Tuning the mean nearest-neighbour distance of CsCdI2Cl (Pmmm) by changing the biaxial strain in the (010) plane

Here we want to know what biaxial strain in the (010) plane brings the mean nearest-neighbour distance of CsCdI2Cl (Pmmm) to 3.090 Å, within a tolerance of 0.001 Å. Each step is a calculation with PBE using GPAW. Before you choose, check which settings are available. The calculations exist only for -1, -0.5, 0, +0.5 and +1 %.

To begin, a run at 0 % yields 3.083 Å.
So far the value is too low. Since stretching a crystal usually moves its atoms apart, the next setting should lie on the side this points to, so we try +0.5 %. It gives 3.086 Å.
From the last two runs, a linear estimate puts the target at roughly +1.17 %. We take +1 %, the nearest available setting, and obtain 3.090 Å.
We are now within the tolerance, which ends the search after three runs.